Target: a mean nearest-neighbour distance of 2.4398 Å, within 0.0200 Å, for one of 9 crystals of space group P-4m2 that contain nitrogen. Calculations are done one at a time with PET-MAD-S 1.6 in UPET 0.3.1. Listed below is the mean atomic mass of every candidate, known in advance.

```
candidate,mean atomic mass (u)
ScGaN2,36
CsYCdN2,72
NaYCdN2,50
KYCdN2,54
Ni2HN,33
RbTiCuN2,45
RbYCdN2,63
KNaPbN2,59
In2AsN,80
```

For crystals of space group P-4m2 that contain nitrogen, earlier results link a higher mean atomic mass with a larger mean nearest-neighbour distance in most cases. Candidates are picked with this in mind. Starting with CsYCdN2, the mean nearest-neighbour distance comes out at 2.5144 Å. To bring the value down, RbYCdN2 is chosen (mean atomic mass 63 u, lower). Result: 2.4888 Å. Drawing a straight line through the two latest points gives a mean atomic mass of roughly 46 u. RbTiCuN2, with 45 u, is nearest and yields 2.2035 Å. A straight line through the last two results puts the target at a mean atomic mass of about 60 u. Nearest among those left is KNaPbN2 (59 u), which gives 2.4319 Å. It meets the target of 2.4398 Å. This is the crystal sought.